### Which of the films that contain cadmium has the ionisation energy I am after

I want to find which of 8 films that contain cadmium has an ionisation energy of 3.452 eV, within 0.060 eV. I calculate the ionisation energy for one candidate at a time with PBE in VASP. The band gap for every candidate is known from previous runs. Here they are:

| candidate | crystal structure | film | band gap (eV) |
|---|---|---|---|
| SrCdPbP2(0001) | – | 15 Å, Pb at the surface | 0.352 |
| ZnCdTeSe(11-20) | R3m | 8.8 Å | 1.442 |
| CdAs(001) | Pbca | 12.3 Å | 0.375 |
| Cd3Br4F2(100) | I4/mmm | 16.2 Å | 1.779 |
| Cd4SeS3(010) | Cm | 8.5 Å | 1.763 |
| AlInCdO4(11-20) | R3m | 5.0 Å | 0.871 |
| CdHg2S3(11-20) | P3m1 | 4.2 Å | 1.471 |
| Zn2Cd3Se3S2(010) | Cm | 8.3 Å | 1.645 |

From what I have seen before for films that contain cadmium, the band gap and the ionisation energy tend to rise together. I pick candidates on that basis.

1. Starting with CdHg2S3(11-20), I get an ionisation energy of 5.734 eV.
2. To bring the value down I chose SrCdPbP2(0001), whose band gap of 0.352 eV is smaller. Its result is 3.453 eV.

Good enough: this crystal meets the target, and it took two runs.